We searched for the pressure that brings the lattice parameter a of AlGaPN (P3m1) to 3.48 Å within 0.01 Å, using PBE+D3 in GPAW 26.7.0. We can run at 0, 1.5, 3 and 6 GPa and at no other setting.

The run at 0 GPa comes first and gives 3.54 Å.

With the value too high and given that pressure usually shortens the lattice parameters, the search continues at 3 GPa: 3.51 Å.

From a straight line through the last two runs, the estimate is 6.0 GPa. The run at 6 GPa, nearest to it, gives 3.48 Å.

This lies close enough to the target of 3.48 Å, and the search is complete after three runs.